# Target volume per atom for MnSi (P2_13): search over biaxial strain in the (001) plane

For MnSi (P2_13), the biaxial strain in the (001) plane is varied until the volume per atom comes to 11.45 Å³ within 0.02 Å³. Runs use GPAW with PBE. Each run must use one of the following settings: -1, -0.5, 0, +0.5 and +1 %.

A first run at -0.5 % yields 11.53 Å³. So far the value is too high. Given that stretching a crystal usually gives it more volume, -1 % is run next and produces 11.45 Å³. This is within the tolerance, so the search ends.